The question was at which biaxial strain in the (0001) plane the density of VMoN2 (P-3m1) would come to 8.330 g/cm³, with a tolerance of 0.040 g/cm³. Calculations with PBEsol in the unnamed plane-wave code were used to answer it. Runs could be carried out only at -3, -1.5, 0, +1.5 and +3 %.

At 0 %, the first calculation gave 7.974 g/cm³. The value at that point was too low. Since stretching a crystal usually lowers its density, the next run used -1.5 %, which gave 8.160 g/cm³. The last two runs, joined by a straight line, pointed to about -2.9 %. The next run was therefore made at -3 %, the nearest available setting, and gave 8.354 g/cm³. The value fell within the tolerance around the target of 8.330 g/cm³, which ended the search.

All runs made so far are collected in the following table in the order they were carried out.

```
strain (%)  density (g/cm³)
0                     7.974
-1.5                  8.160
-3                    8.354
```